The question for TeO2 (P4_12_12) is at which biaxial strain in the (001) plane its volume per atom reaches 14.75 Å³, within 0.05 Å³. We are answering it with PBEsol calculations in VASP. Only 0, +1, +2 and +3 % are open to us as settings for the runs.

We started at 0 % and got 14.42 Å³. Our current value is too low, and stretching a crystal usually gives it more volume. That tells us which side to search, so the next setting was +1 %, giving 14.66 Å³. That step went the right way but not far enough, so we moved on to +3 %. It gives 15.16 Å³. Since the target falls between what we got at +1 % and at +3 %, the next run is at +2 %, between the two. The result is 14.91 Å³. Between the neighbouring settings +1 % and +2 % lies the target of 14.75 Å³, and neither result lands within the tolerance. The nearest is +1 % at 14.66 Å³. For reference, a straight line through both results hits 14.75 Å³ at about +1.4 %.

The runs above are summed up in the table that follows, in the order we ran them.

| strain (%) | volume per atom (Å³) |
|---|---|
| 0 | 14.42 |
| 1 | 14.66 |
| 3 | 15.16 |
| 2 | 14.91 |